### Crystals of space group Cmmm: search by density

Among 10 crystals of space group Cmmm, one with a density of 9.24 g/cm³ (tolerance 0.30 g/cm³) is wanted. Candidates are calculated singly with PBE in VASP. For all candidates, the mean atomic mass is known in advance:

| candidate | mean atomic mass (u) |
|---|---|
| Ti2H | 32.2 |
| Nd2Y2Cl | 100.3 |
| HfS5 | 56.5 |
| Sc2As3Se3 | 68.9 |
| MnH4 | 11.8 |
| GeSn2O3 | 59.7 |
| BaMg3F8 | 30.2 |
| TeO5 | 34.6 |
| W3Mo | 161.9 |
| Mo5Si | 84.6 |

In earlier results for crystals of space group Cmmm, the density is mostly higher where the mean atomic mass is higher. The search relies on this within these crystals. First, Ti2H is calculated, giving a density of 4.03 g/cm³. Too low. The next candidate, Mo5Si, has a higher mean atomic mass of 84.6 u and gives 9.17 g/cm³. This is the crystal the search was looking for.